### Searching among crystals that contain niobium for a chosen density of states near the Fermi level

The search covers 11 crystals that contain niobium, with the goal of a density of states near the Fermi level of 0.232 states/eV per atom within 0.040 states/eV per atom. One candidate at a time is calculated with PBE, run in VASP 6.6.1.

The mean nearest-neighbour distance of each candidate is already known from earlier calculations and is listed in the table below.

| candidate | mean nearest-neighbour distance (Å) |
|---|---|
| Li2ScNbRh4 (R-3m) | 2.6191 |
| NbMoSi4 (Cmmm) | 2.6607 |
| TaNbW (P3m1) | 2.7528 |
| NbMo3 (Cmmm) | 2.7290 |
| Nb3W (Fm-3m) | 2.8307 |
| Ti7Nb2 (P-6m2) | 2.7136 |
| BaSrHfNbO6 (Pmmm) | 2.2210 |
| HfNbSi4 (F222) | 2.5951 |
| Nb2MoN3 (Immm) | 2.1831 |
| Ba2NbBiO6 (P4/mmm) | 2.2705 |
| NbSn2SbO6 (P4/mmm) | 2.2152 |

Previous work on crystals that contain niobium indicates that a larger mean nearest-neighbour distance usually accompanies a higher density of states near the Fermi level. This relation helps decide which candidate to try next.

For NbMoSi4, the first candidate, the result is 0.290 states/eV per atom. To bring the value down toward the target, we move to a smaller mean nearest-neighbour distance with HfNbSi4, whose mean nearest-neighbour distance is 2.5951 Å. Its result is 0.228 states/eV per atom. This crystal is therefore the one that was looked for, and the search ends here.